## Locating a chosen density among crystals that contain tellurium

This search looks for a density of 5.639 g/cm³, within 0.100 g/cm³, among 13 crystals that contain tellurium. Each candidate is calculated in turn with r2SCAN in VASP.

Each candidate is listed with its known mean atomic mass.

```json
[
  {"candidate": "MgZnTe2 (R-3m)", "mean atomic mass (u)": 86},
  {"candidate": "Mg6Zn2Te7Se (Imm2)", "mean atomic mass (u)": 78},
  {"candidate": "Zn4TeSe2S (Pm)", "mean atomic mass (u)": 72},
  {"candidate": "Cd3Te2Se (P3m1)", "mean atomic mass (u)": 112},
  {"candidate": "Pb6Te5Se (P2/m)", "mean atomic mass (u)": 163},
  {"candidate": "NbCu3Te4 (I-42m)", "mean atomic mass (u)": 99},
  {"candidate": "Cd2HgTeS2 (P3m1)", "mean atomic mass (u)": 103},
  {"candidate": "CdHg3Te2Se2 (Cmm2)", "mean atomic mass (u)": 141},
  {"candidate": "Mg2Hg3Te4Se (Imm2)", "mean atomic mass (u)": 124},
  {"candidate": "In2Te (CdI2 type)", "mean atomic mass (u)": 119},
  {"candidate": "Al4TeS3 (Pm-3m)", "mean atomic mass (u)": 41},
  {"candidate": "Rb2Te (antifluorite)", "mean atomic mass (u)": 100},
  {"candidate": "CdHg3Te4 (P-43m)", "mean atomic mass (u)": 153}
]
```

Among crystals that contain tellurium, those with a higher mean atomic mass mostly have a higher density, according to earlier results. The search uses this trend.

We compute Al4TeS3 first and obtain 3.546 g/cm³. The result is too low. We therefore pick a crystal with a higher mean atomic mass: NbCu3Te4, at 99 u. It gives 6.103 g/cm³. A linear estimate from the last two results suggests a mean atomic mass near 88 u. The closest remaining candidate is MgZnTe2, with 86 u. Its result is 5.729 g/cm³. The search is complete after three runs, as this crystal meets the target within the tolerance.